# Target minimum direct gap of Mg4As2O9 (P-3) and the corresponding pressure

The question is at which pressure the minimum direct gap of Mg4As2O9 (P-3) comes to 1.625 eV, within 0.020 eV. It was answered by calculations with PBE using VASP. Results can be obtained at 0, 2, 4, 6 and 8 GPa, and at no other settings.

Initially, a value of 1.482 eV was obtained at 0 GPa. Since the first run, at the outermost setting, gave too low a value, only one direction was left open. Accordingly, 2 GPa was examined next, and 1.560 eV was obtained. According to a straight line through the two latest results, the target lies at about 3.7 GPa. At 4 GPa, the nearest possible setting, 1.637 eV was obtained. This result is within the tolerance, so the search was concluded.